Tuning the volume per atom of Hf4TiN5 (I4/mmm) through the biaxial strain in the (001) plane

The aim is to find the biaxial strain in the (001) plane at which Hf4TiN5 (I4/mmm) has a volume per atom of 11.27 Å³, to within 0.01 Å³. The runs use CHGNet 0.3.0 in the chgnet package. The available settings are -0.5, 0, +0.5 and +1 %, and no others.

At 0 %, the result is 11.32 Å³.

So far the result is too high. We know that stretching a crystal usually gives it more volume. That points to -0.5 %, which gives 11.27 Å³. That matches 11.27 Å³ within the tolerance, so no more runs are needed.